The question here is at which strain along [001] under uniaxial stress the band gap of PtS (P4_2/mmc) reaches 0.321 eV, to within 0.020 eV. We answer it with PBEsol calculations in Quantum ESPRESSO. Runs were not possible at arbitrary settings. We could use -1.5, 0, +1.5 and +3 % and no others.

Our first calculation is at -1.5 %. The result is 0.618 eV. We started at the edge of the range of settings. That result was too high, which left only the settings on one side as candidates. Of these, +1.5 % came next, with a result of 0.421 eV.

The last two runs define a straight line, and it meets the target at about +3.0 %. Since +3 % is the nearest setting we can use, we run there and find 0.309 eV. The value is within the tolerance, which completes the search after three runs.